Using SIESTA with PBEsol, the search determines the pressure at which the volume per atom of AlAu2 (I4/mmm) equals 15.22 Å³, within a tolerance of 0.06 Å³. No runs can be made between the listed settings, which are 0, 4, 8, 12 and 16 GPa.

At 0 GPa, the starting point, the result is 16.27 Å³.

It is known that pressure lowers the volume per atom. With the value so far too high, the workflow continues on the side this indicates and calculates 4 GPa, which yields 15.88 Å³.

From the last two points, a linear estimate places the target at roughly 10.8 GPa. The run at 12 GPa, the closest setting on offer, returns 15.25 Å³.

Since the result falls inside the tolerance, the search is complete after three runs.